# Which biaxial strain in the (001) plane gives the density we want for FeSbO2F2 (C2/c)

The question for this entry: at which biaxial strain in the (001) plane does the density of FeSbO2F2 (C2/c) reach 4.892 g/cm³, within 0.010 g/cm³? We answer it with PET-OMat-S calculations in UPET 0.3.1. The setup allows runs at -1.6, -0.8, 0, +0.8 and +1.6 % and at nothing in between.

Starting point: 0 %, which gives 4.922 g/cm³.

Our last value was too high, and since stretching a crystal usually lowers its density, we know where to look next. The run at +0.8 % gives 4.869 g/cm³. The search ends without a match. The target of 4.892 g/cm³ lies between the results for 0 % and +0.8 %, which are neighbouring settings, but neither result is within the tolerance. The closer one is +0.8 %, with 4.869 g/cm³. A straight line between the two results reaches the target at about +0.45 %.